We looked for a crystal among 14 crystals of space group Cmmm whose volume per atom is 19.205 Å³, with a tolerance of 0.200 Å³. Each candidate was calculated in turn with PBE in Quantum ESPRESSO 7.5.

The known mean atomic mass values of the candidates are these:

```
candidate     mean atomic mass (u)
TiNb                            70
Al4NiCu2Ru                      49
CoCu2Ag                         73
Mo8N5                           64
Ta3Ga                          153
Mg3PbF8                         36
CoNi2Ru                         69
BaSrLi8B4O12                    20
KLaCrO4                         42
VMoSi2                          51
AgMo                           102
Hf3SnO8                         65
In3Ni2Au                       110
TiVSi2                          39
```

Previous results for crystals of space group Cmmm suggest that the mean atomic mass and the volume per atom tend to rise together: a higher mean atomic mass mostly means a larger volume per atom. We let this guide our choice. We started with TiVSi2, which gives 13.803 Å³. This is lower than we want, so we went to In3Ni2Au, whose mean atomic mass of 110 u is higher. We get 19.318 Å³. Since this is within the tolerance of the target, we can stop here.